The aim is to find, among 13 crystals that contain oxygen, one with a density of 4.5 g/cm³, give or take 0.1 g/cm³. Candidates are calculated one by one with LDA in VASP 6.6.1.

The mean atomic mass of each candidate is already known and is listed below.

```
candidate           mean atomic mass (u)
GaInO3 (Cmc2_1)                     46.5
Li2Si2O5 (Ccc2)                     16.7
InHO2 (Pnnm)                        37.0
Sr2ZrRuO6 (P4/mcc)                  46.4
B3AsO6 (C2)                         20.3
La2ScFeO6 (P4/mmm)                  47.5
Sr2CaTi3O9 (Cmmm)                   33.5
Ba2Si2SnO8 (P4bm)                   44.4
SiGeN2O (Cm)                        28.9
La2ScAlO6 (C2/m)                    44.6
SrSc2TiO6 (R3)                      32.1
BaSrZrPbO6 (Pmmm)                   61.9
SrO (rock salt)                     51.8
```

Earlier results for crystals that contain oxygen show that those with a higher mean atomic mass mostly have a higher density, which helps guide the choice.

1. First up is SrO, which gives 5.3 g/cm³.
2. The result is above the target. Moving to a lower mean atomic mass, we try La2ScAlO6 (44.6 u), which gives 6.4 g/cm³.
3. The result for La2ScAlO6 moved away from the target, against the rule of thumb, so mean atomic mass is not all that counts. The search goes on. Since the value is too high, we pick SrSc2TiO6, whose mean atomic mass is lower at 32.1 u. The calculation gives 4.5 g/cm³.

This is the crystal we were looking for, found after three runs.